## Finding the biaxial strain in the (001) plane that gives TiV4Si3 (I4/mcm) the wanted in-plane stress

I looked for the biaxial strain in the (001) plane that brings the in-plane stress of TiV4Si3 (I4/mcm) to −11.12 GPa, within 1.00 GPa, using r2SCAN in VASP. Runs are limited to -2.4, -1.2, +1.2 and +2.4 %, and no other settings are available.

The first setting tried is +1.2 %, which gives 4.97 GPa.

The value so far is too high. Since more stretching needs more tensile stress, the next setting to try is −2.4 %, which gave −10.88 GPa.

That's within the tolerance, so the search is done.